The task is to find the pressure at which BAs (zinc blende) has a shear modulus of 132.25 GPa, to within 1.00 GPa. The calculations use PBEsol in Quantum ESPRESSO 7.5. Our choice is restricted to 0, 4, 8, 12 and 16 GPa, because these are the only settings at which a run can be done.

At 8 GPa, the starting point, the result is 138.60 GPa. Since the result is too high and one run gives no direction, we add a run at 0 GPa. It gives 129.04 GPa. Fitting a straight line through the last two results gives about 2.7 GPa. The next run is at 4 GPa, as close as we can get, and it gives 134.13 GPa. The settings 0 GPa and 4 GPa are neighbours, and 132.25 GPa lies between their results. Since neither is close enough, we report 4 GPa as the nearest, with 134.13 GPa. A straight line between the two results would give 132.25 GPa at about 2.5 GPa.